## Finding the biaxial strain in the (010) plane that gives LaBi2 (Cmce) a chosen volume per atom

This section searches for the biaxial strain in the (010) plane that gives LaBi2 (Cmce) a volume per atom of 32.549 Å³, within 0.100 Å³, using PET-OMat-S in UPET 0.3.1. Runs are limited to -2, -1, 0, +1 and +2 %, and no other setting can be chosen.

A first run at 0 % yields 33.524 Å³. The next run uses -1 %. It was chosen because the value so far is too high and because stretching a crystal usually gives it more volume. The result is 32.999 Å³. Fitting a straight line to the last two runs places the target at about -1.9 %. We take -2 %, the nearest available setting, which yields 32.511 Å³. Since this is close enough to 32.549 Å³, within the tolerance, no further runs are needed. The search took three runs in total.